**Identification of a crystal with a specified maximum zone-centre phonon frequency without LO shift among crystals of four elements**

Among 9 crystals of four elements, a crystal with a maximum zone-centre phonon frequency without LO shift of 557.6 cm⁻¹ ± 20.0 cm⁻¹ is sought. Candidates are calculated one after another using SevenNet 0.13.0 at the SevenNet-0 level. The mean atomic mass of each candidate is already known and is listed below.

```
candidate,structure,mean atomic mass (u)
Ge2Sn2Pb3C3,R3m,104
Li2TaNbO6,C2,38
Zr4HfC2N3,I4/mmm,61
La4PClO4,C2/m,69
Sr2CdPdO4,P4/mmm,57
HfTaIn2Si2,P-3m1,108
MgCdCu2O4,P3m1,41
Sr3CaHF7,Amm2,36
K2TlAuI6,P4/mmm,124
```

Earlier results for crystals of four elements show that those with a higher mean atomic mass mostly have a lower maximum zone-centre phonon frequency without LO shift. This is used to guide the choice of candidates.

A first calculation for Sr3CaHF7 gave a maximum zone-centre phonon frequency without LO shift of 840.9 cm⁻¹. As the last result is too high, La4PClO4, with a higher mean atomic mass (69 u), was calculated next and gave 427.3 cm⁻¹. Being below the target, the result points to a lower mean atomic mass. For Sr2CdPdO4 (mean atomic mass 57 u), the calculation gave 667.5 cm⁻¹. A straight line through the last two results put the target at a mean atomic mass of about 62 u. Of the remaining candidates, Zr4HfC2N3 came nearest (61 u) and gave 567.8 cm⁻¹. This crystal reproduces 557.6 cm⁻¹ within the tolerance and is therefore the one that was looked for.